TiWC (P3m1): finding the biaxial strain in the (10-10) plane that gives the wanted density

We look for the biaxial strain in the (10-10) plane at which the density of TiWC (P3m1) reaches 10.176 g/cm³, within 0.020 g/cm³, and answer this with SevenNet-0 calculations in SevenNet. We restrict the search to -2, -1, 0, +1 and +2 %, since the setup allows runs at these settings only.

The first run, at 0 %, gives 10.399 g/cm³. The result so far is too high. Since stretching a crystal usually lowers its density, the search moves to +2 %, which gives 10.165 g/cm³.

This lies within the tolerance, and the search closes after two runs. If we interpolate between the runs, exactly 10.176 g/cm³ falls at about +1.91 %.